Using VASP with PBE, I looked for the biaxial strain in the (001) plane at which the volume per atom of Al3Ga5N8 (Cm) came to 10.92 Å³, allowing a deviation of 0.04 Å³. Only the settings -2.4, -1.2, 0, +1.2 and +2.4 % were available for runs, so I could not check anything in between.

The first run, at -1.2 %, gave 11.12 Å³. With the result too high, I used the fact that stretching a crystal usually gives it more volume to pick the side of the next step. -2.4 % gave 10.92 Å³. That was within the tolerance of the target, so the search stopped there.